### Which strain along [0001] under uniaxial stress gives Zn2TeSe (P3m1) the volume per atom we want

At what strain along [0001] under uniaxial stress does the volume per atom of Zn2TeSe (P3m1) come to 25.07 Å³ (within 0.02 Å³)? To find out, we ran r2SCAN calculations in GPAW 26.7.0. The available settings are -3.6, -2.4, -1.2 and 0 %, and no others can be run.

The first result, at 0 %, is 25.40 Å³.

We know that stretching a crystal usually gives it more volume. With the current value too high, that points toward −2.4 %, which comes out at 25.07 Å³. This falls inside the tolerance, so the search is finished.